Screening crystals of space group P6_3/mmc by net spin moment per atom

We look for a crystal among 11 crystals of space group P6_3/mmc whose net spin moment per atom is 1.83 μB, within 0.10 μB. The net spin moment per atom is calculated with PBE+U, using VASP, for one candidate after the other. We start from the volume per atom of each candidate, which earlier calculations have already provided:

```
candidate    volume per atom (Å³)
Gd3NiPt6C2                  16.34
Sr3NiIr2O9                  13.02
Gd2Ag3Ru                    20.85
Gd3GaNi2Pd6                 17.87
Cs2KCo3F9                   15.89
Rb3Ni2F9                    16.73
Eu2Ga3Ni                    20.73
K2Na2V2O7                   20.68
CsRb2Ni2F9                  17.57
Li3Gd2Os                    19.90
Ni2CuAgO4                   11.53
```

In earlier results for crystals of space group P6_3/mmc, the volume per atom and the net spin moment per atom mostly rise together, so a larger volume per atom points to a larger net spin moment per atom. This guides the choice.

First, we calculate Li3Gd2Os. The result is 2.45 μB.

That is too high. Moving to a smaller volume per atom, we take Gd3GaNi2Pd6, whose volume per atom is 17.87 Å³. Its result is 1.79 μB.

This crystal is the one we were looking for, so the search ends after two runs.